**The thickness of a film with (110) faces at which AlSb (zinc blende) attains a prescribed ionisation energy**

Calculations with PBEsol in Quantum ESPRESSO 7.5 are used to find the thickness of a film with (110) faces at which the ionisation energy of AlSb (zinc blende) matches 4.91 eV, with a tolerance of 0.01 eV. The calculations were performed on crystal structures that had first been relaxed with r2SCAN. Runs were possible at 4.4, 6.6, 8.8 and 11 Å only, and the discussion below is confined to these settings.

Beginning at 6.6 Å, the first run returns 4.97 eV. The result is too high. Since one run alone does not indicate the direction in which to proceed, a further calculation follows at 8.8 Å, which yields 4.91 eV. With this result, the target of 4.91 eV is met within the tolerance, and the search concludes after two runs.